A longitudinal speed of sound of 5.1 km/s is wanted, within 0.1 km/s. The candidates are 10 crystals that contain niobium. Each is calculated in turn, with PET-MAD-S 1.6 in UPET 0.3.1.

Earlier calculations give the following values of mean nearest-neighbour distance for the candidates.

```
candidate,structure,mean nearest-neighbour distance (Å)
TaNb2CN2,P-6m2,2.226
Hf2NbC2N,P3m1,2.253
NbRuMoC,P-6m2,2.289
TaNbGe4,F222,2.638
TaNb3N4,Imm2,2.201
NbAu3,P4/mmm,2.885
Nb2Mo3,C2/m,2.756
Nb2F,Fmmm,2.074
Ta4NbC5,P-6m2,2.268
Ta5NbV2C8,P2/m,2.181
```

For crystals that contain niobium, earlier results indicate that a larger mean nearest-neighbour distance mostly goes with a lower longitudinal speed of sound. The candidates are chosen with this in mind.

For TaNb2CN2, taken first, a longitudinal speed of sound of 7.2 km/s is found. The result is too high. A larger mean nearest-neighbour distance is therefore sought. Nb2Mo3 is chosen (2.756 Å), and it gives 5.1 km/s. The crystal sought has therefore been found.